The target was a volume per atom of 14.1 Å³, within 0.4 Å³, and the candidates were 10 crystals of space group Pmm2. I calculated them one at a time with vdW-DF-cx in SIESTA. Each candidate's mean atomic mass was known in advance and is given here.

| candidate | mean atomic mass (u) |
|---|---|
| Zn3Ni3Sn2 | 76.20 |
| WMoN2 | 76.95 |
| CrMoN2 | 43.99 |
| ZrSn2Pb3O9 | 72.95 |
| W3SnSe4S4 | 92.86 |
| Ta3Zn | 152.06 |
| NbWTeS3 | 83.42 |
| Zn3In2Ni3 | 75.23 |
| AlCu6Ge | 60.11 |
| TiWN2 | 64.93 |

For crystals of space group Pmm2, a higher mean atomic mass had mostly gone with a larger volume per atom in earlier results. I chose candidates with that in mind.

First I calculated Zn3Ni3Sn2. Its volume per atom was 14.6 Å³. Since the value was too high, I went for ZrSn2Pb3O9, with a lower mean atomic mass of 72.95 u. It came out at 14.3 Å³. That was within the tolerance of the target, so this crystal was the one I was looking for.